### Finding a crystal of a chosen lattice parameter c among crystals of space group P-42m

The 12 candidates are crystals of space group P-42m, and the aim is a lattice parameter c of 5.39 Å within 0.05 Å. Calculations use LAK in VASP 6.6.1, one candidate per run.

Each candidate's mean atomic mass is known from the start. The values are as follows.

| candidate | mean atomic mass (u) |
|---|---|
| ZrHf2NbO8 | 55.8 |
| LiTaCu2Te4 | 103.2 |
| ZrHf2TiO8 | 52.0 |
| In4SbAsP2 | 89.7 |
| ZrHf2GeO8 | 54.1 |
| In4SbAs2P | 95.2 |
| LiTaCu2S4 | 55.4 |
| LiVCu2S4 | 39.2 |
| ZrHf2SiO8 | 50.4 |
| Ga4SbAs2P | 72.7 |
| LiTaCu2Se4 | 78.9 |
| Li2VCuS4 | 32.1 |

The choice was guided by earlier results for crystals of space group P-42m: where the mean atomic mass is higher, the lattice parameter c is mostly larger as well. A first calculation, for LiTaCu2S4, gives 6.03 Å. The value lies above the target. A lower mean atomic mass is therefore sought, and Li2VCuS4, at 32.1 u, gives 5.41 Å. This crystal is the one sought, and the search ends.